The question is which of 15 crystals that contain tungsten has a formation energy of -2.8269 eV/atom to within 0.0800 eV/atom. The formation energy is obtained candidate by candidate from LDA calculations in VASP.

The following list gives the known mean atomic mass for all candidates.

```
candidate	structure	mean atomic mass (u)
TaIr2WO8	Cmm2	73.1
VWC	I-4m2	82.3
Zr2TaWSi4	Pm	82.4
Ir3Ru3W2	P-6m2	155.9
Li4WO4	I4/mmm	30.6
HfWO5	I4mm	63.2
AlW3	Fm-3m	144.6
ZrHfW2N2	P4mm	110.9
W2Si3	I4/mmm	90.4
NbW2CN2	P-6m2	83.4
WSe2	R3m	113.9
W2MoSi3Ge3	C2	85.1
ZrWSi4	F222	64.6
NbWB2	Amm2	74.6
Nb3W	Fm-3m	115.6
```

For crystals that contain tungsten, earlier results indicate that the mean atomic mass and the formation energy mostly rise together, with a higher mean atomic mass going with a higher formation energy. We let this guide the search.

1. We start with WSe2 and obtain a formation energy of -0.5970 eV/atom.
2. The result is too high, so we pick HfWO5, which has a lower mean atomic mass of 63.2 u. Its calculation gives -2.8790 eV/atom.

We have therefore found the crystal in question and can stop here.